This search finds the share of N replaced by As for which AlGa2N3 (Pm) reaches a longitudinal speed of sound of 5.61 km/s, with a tolerance of 0.03 km/s. Runs use PET-OMat-S in UPET 0.3.1. Calculations can be set up at 33.3, 66.7, 83.3 and 100 % and at no other settings.

At 66.7 %, the result is 5.44 km/s. The value is below target. To find the direction, the next run is at 83.3 %: 5.10 km/s.

The step moved away from the target, so 33.3 % is tried instead: 5.60 km/s. The target is met within the tolerance, which ends the search.